**Search among crystals of space group Cm for a crystal with a specified volume per atom**

From 17 crystals of space group Cm, a crystal with a volume per atom of 26.7 Å³, within 0.8 Å³, was sought. Each candidate was calculated individually with PBE in VASP.

The search was guided by the known mean atomic mass of each candidate, given in the table below.

| candidate | mean atomic mass (u) |
|---|---|
| Si6GeC5 | 25 |
| GaIn2BiSb2 | 125 |
| Al8In2Sb4AsP5 | 58 |
| B2AsN | 28 |
| ScAl2GaSb4 | 82 |
| Zn5Te2Se2S | 77 |
| AlGa3In2Sb6 | 100 |
| AlGa5Sb3P3 | 69 |
| AlGaInAs3 | 73 |
| ZnAl | 46 |
| Ag2Bi2Te3S3 | 111 |
| ScAlGa4As6 | 67 |
| Mn2ZnCd3O6 | 51 |
| Ta3Nb3C2N4 | 75 |
| RbLaZrHfO6 | 59 |
| Sc3AlInN5 | 35 |
| Sn5SbAs6 | 97 |

For crystals of space group Cm, previous results indicated that a higher mean atomic mass was mostly accompanied by a larger volume per atom. This trend was used to choose the next candidate.

The initial candidate, Mn2ZnCd3O6, gave a volume per atom of 15.0 Å³.

The next candidate, Sn5SbAs6, was chosen for its higher mean atomic mass of 97 u, because the previous value was too low. It gave 26.3 Å³.

With this result, the crystal that was looked for had been found.